Search over 16 crystals of space group R3m for a volume per atom of 18.3 Å³, to within 0.8 Å³. Calculations: PBEsol+D3 in SIESTA, one crystal at a time.

Candidates with their known mean atomic mass:

| candidate | mean atomic mass (u) |
|---|---|
| SiPbCS | 69.8 |
| Ga2TeSe | 86.5 |
| InSe | 96.9 |
| Al2TeSe | 65.1 |
| In2TeSe | 109.1 |
| Al2SeS | 41.2 |
| ZnCdSe2 | 83.9 |
| ZnCdTe2 | 108.2 |
| GaBAs2 | 57.6 |
| Al2O3 | 20.4 |
| GaIn6As7 | 91.6 |
| InBiTeSe2 | 121.9 |
| Si4PbC5 | 38.0 |
| In4SbAsP2 | 89.7 |
| AlTlAsP | 84.3 |
| Ga4SbAsP2 | 67.2 |

Guide for the search: among crystals of space group R3m, the mean atomic mass and the volume per atom have mostly risen together in earlier results, a higher mean atomic mass going with a larger volume per atom.

1. Run 1: Si4PbC5, with a volume per atom of 11.8 Å³.
2. The value is too low, so the next pick has a higher mean atomic mass. Ga4SbAsP2, with 67.2 u, gives 22.8 Å³.
3. A straight line through the last two results puts the target at a mean atomic mass of about 55.3 u. Nearest of those left is GaBAs2, at 57.6 u, and it gives 18.1 Å³.

This crystal meets the target of 18.3 Å³. Search ended after three runs.